Calculations with LDA, run in SIESTA, are used here to find which of 12 crystals with the cubic perovskite structure has a Debye temperature of 805 K, within a tolerance of 10 K, testing one candidate at a time.

Here is the volume per atom for each candidate, as found in earlier calculations.

```
candidate  volume per atom (Å³)
KZnF3                    12.627
BaSnO3                   13.904
TaAgO3                   12.009
CaNbO3                   12.382
NbPbO3                   12.972
SrGeO3                   10.925
BaTiO3                   12.279
BaMoO3                   12.712
SrZrO3                   13.777
CaTiO3                   11.062
RbMgF3                   12.623
SrGeS3                   21.488
```

The choice of candidates is guided by what earlier results show for crystals with the cubic perovskite structure: a larger volume per atom usually comes with a lower Debye temperature.

1. The first candidate is SrGeS3, whose Debye temperature comes out at 342 K.
2. This is too low, so the next candidate should have a smaller volume per atom: BaTiO3, with 12.279 Å³. It gives 647 K.
3. The result is below the target. Turning to a crystal with a smaller volume per atom, we pick CaTiO3 (11.062 Å³) and get 802 K.

The value now falls within the accepted range around the target, so this is the crystal the search was after.